## Locating the thickness of a film with (010) faces at which ZnSiN2 (Pna2_1) reaches a target band gap

This section determines the thickness of a film with (010) faces that gives ZnSiN2 (Pna2_1) a band gap of 2.45 eV, within 0.01 eV, from PBE calculations in Quantum ESPRESSO. The available settings are limited to 6.3, 9.5, 12.6 and 15.8 Å.

Our starting point is 6.3 Å, with a result of 2.30 eV. Since the first run starts from the edge of the range and gives too low a value, the search can only move one way. The run with 9.5 Å follows and gives 2.41 eV. The last step went the right way but not far enough, so we continue to 12.6 Å. This gives 2.45 eV. The search therefore ends after three runs, since the result falls within the tolerance.

The next table records the complete sequence of runs described in this section, in the order in which we made them.

\begin{tabular}{lr}
\hline
thickness (Å) & band gap (eV) \\
\hline
6.3 & 2.30 \\
9.5 & 2.41 \\
12.6 & 2.45 \\
\hline
\end{tabular}